# Which of the crystals that contain oxygen has the wanted band gap

Calculations in CP2K 2026.2 with PBE+D3(BJ) give the band gap of one candidate at a time. The search covers 10 crystals that contain oxygen. The target is 0.559 eV, within 0.100 eV. All structures come from an earlier relaxation with PBE.

Each candidate comes with a known mean atomic mass:

\begin{tabular}{lrr}
\hline
candidate & structure & mean atomic mass (u) \\
\hline
ZnAlGaO4 & R3m & 32.30 \\
Cd2SnO4 & Pbam & 58.22 \\
Zn3GaInO6 & R3m & 43.33 \\
In3Ag5O4 & C2/m & 78.98 \\
LaLuAl2O6 & Pmma & 46.38 \\
GaInO3 & P6\_3/mmc & 46.51 \\
Ge2N2O & Cmc2\_1 & 37.85 \\
Mg2As2O7 & C2/m & 28.22 \\
Mg3ZnO4 & Pmmm & 25.29 \\
Al2CdGeO6 & R3 & 33.50 \\
\hline
\end{tabular}

A rule from earlier results applies to crystals that contain oxygen. Those with a higher mean atomic mass mostly have a smaller band gap. So the mean atomic mass guides the choice. The search begins with Mg3ZnO4. It gives 2.679 eV. Too high. We move to a higher mean atomic mass and pick GaInO3 (46.51 u). The result is 1.256 eV. By a straight line through the last two points, the target needs a mean atomic mass near 56.90 u. Cd2SnO4 is closest, at 58.22 u, and gives 0.265 eV. Summary of the search: three runs in total, and no crystal found. Judging by the results and the guiding rule, the wanted mean atomic mass lies between 46.51 u and 58.22 u. No untried candidate has a value in this interval. Nearest was Cd2SnO4, with 0.265 eV.